Which of 10 crystals that contain bismuth has a mean nearest-neighbour distance of 3.4921 Å, within 0.0500 Å? We calculate the mean nearest-neighbour distance for one candidate at a time. Each run uses PBEsol in GPAW. Each candidate comes with a known mean atomic mass. Here are the values.

| candidate | mean atomic mass (u) |
|---|---|
| CuAgAuBi (P3m1) | 144 |
| RbK2BiI6 (Fm-3m) | 113 |
| K3Bi2 (C2/c) | 107 |
| LaBi3 (Cu3Au type) | 191 |
| Li4Fe4BiAs3 (P4mm) | 57 |
| Ge2Bi2Te5 (Cm) | 133 |
| ScAlBi2O6 (P4/mmm) | 59 |
| Sc2InBiN4 (P4/mmm) | 59 |
| HgSnBi2 (R3m) | 184 |
| KTi2BiO6 (P4/mmm) | 44 |

Earlier results for crystals that contain bismuth show a trend. Those with a higher mean atomic mass mostly have a larger mean nearest-neighbour distance. We use this to choose the next candidate. First comes KTi2BiO6. The calculated mean nearest-neighbour distance is 2.0972 Å. Too low. We move to a higher mean atomic mass and choose LaBi3 (191 u). The result is 3.4922 Å. This crystal meets the tolerance. The search ends after two runs.